The task is to find, among 14 crystals that contain germanium, a crystal whose density lies within 0.3 g/cm³ of 6.1 g/cm³. Candidates are calculated one after the other with PBE in the unnamed plane-wave code. The candidates are listed below together with their known mean atomic masses.

| candidate | structure | mean atomic mass (u) |
|---|---|---|
| Ge3SnSe4 | P4/mmm | 81.6 |
| SiGe2 | P6/mmm | 57.8 |
| IrRu3Ge | P6/mmm | 113.6 |
| W3Ge | Cu3Au type | 156.0 |
| Ge2TeO3 | P6/mmm | 53.5 |
| GeO2 | P3_121 | 34.9 |
| ZrTi3Ge8 | C222 | 68.0 |
| PdGe3F4 | Pm-3m | 50.0 |
| SiGe2N | P6/mmm | 46.8 |
| GeBr | NiAs type | 76.3 |
| Pt9Ge8 | P1 | 137.5 |
| HfGe3 | Cu3Au type | 99.1 |
| Ge3F2 | P-3m1 | 51.2 |
| GeSn2P2 | I4/mmm | 74.4 |

Earlier results for crystals that contain germanium show that those with a higher mean atomic mass mostly have a higher density. This guides the choice of the next candidate.

GeBr is calculated first. Its density is 4.5 g/cm³. This is below the target, and HfGe3 is chosen next for its higher mean atomic mass of 99.1 u. It yields 9.0 g/cm³. A straight line through the last two results puts the target at a mean atomic mass of about 84.4 u. Of the candidates left, Ge3SnSe4 comes nearest (81.6 u), and it gives 5.6 g/cm³. Taken together, the results so far and the rule that guided the search place the mean atomic mass of the wanted crystal between 81.6 u and 99.1 u. None of the candidates still untried falls within that interval, so the search ends here after three runs. The closest result was that of Ge3SnSe4, at 5.6 g/cm³.